Which of 14 crystals that contain molybdenum has a Debye temperature of 359.60 K, within 10.00 K? The Debye temperature is calculated for one candidate at a time with MACE-MPA-0 in MACE.

Previous calculations have determined the volume per atom of each candidate. These values are collected in the table below.

```
candidate,volume per atom (Å³)
TaWMo2 (P2/m),16.37
MnNi2Mo (Pmmm),12.46
TiMoCN (P3m1),10.17
HfWMoC2 (R3m),12.54
V2FeMo (Heusler),13.25
ReMoB2 (I-4m2),10.21
AlAgPt2Mo12 (P2/m),15.75
IrMo (R-3m),15.01
HfW2MoN4 (P-3m1),10.55
Ti2MoN3 (P-3m1),9.79
TaCo3Ru3Mo (P4mm),13.37
TaMo5N6 (P3m1),12.13
TaMoC2 (P-6m2),10.95
ReMo3Sb2S4 (Pm),19.03
```

Among crystals that contain molybdenum, a larger volume per atom has mostly gone with a lower Debye temperature in earlier results. This trend guides the choice of candidates.

The first candidate is ReMoB2, with a calculated Debye temperature of 557.98 K.

Because the value is too high, the search turns to AlAgPt2Mo12, which has a larger volume per atom (15.75 Å³). The calculation gives 353.14 K.

This value matches 359.60 K within the tolerance, so this crystal is the one that was looked for.